Calculations with PBE, carried out in VASP 6.6.1, are used to find the biaxial strain in the (100) plane at which ZrSiO4 (I4_1/amd) has a band gap of 4.360 eV, to within 0.020 eV. At settings other than -1.5, 0, +1.5 and +3 %, no runs could be done.

Starting at 0 %, one obtains 4.588 eV.

This value is too high. Since a single run does not indicate in which direction to proceed, a second run is made at +3 %. It gives 4.364 eV. This result is close enough to the target of 4.360 eV, so the search stops here, after two runs in total.